The goal is the strain along [010] under uniaxial stress at which MnFeP2S6 (C2) has a volume per atom of 19.15 Å³, to within 0.01 Å³. Each run uses rev-vdW-DF2 in VASP. The choice of setting is limited to 0, +0.75, +1.5 and +2.25 %.

A first calculation at 0 % gives 18.98 Å³. Current value: too low. Because stretching a crystal usually gives it more volume, we move to +0.75 %. Result: 19.06 Å³. The linear estimate from the last two runs is about +1.59 %. We take +1.5 %, the nearest available, and obtain 19.15 Å³. This is within the tolerance. The search ends.

The table lists all runs in the order they were made.

\begin{tabular}{lr}
\hline
strain (\%) & volume per atom (Å³) \\
\hline
0 & 18.98 \\
0.75 & 19.06 \\
1.5 & 19.15 \\
\hline
\end{tabular}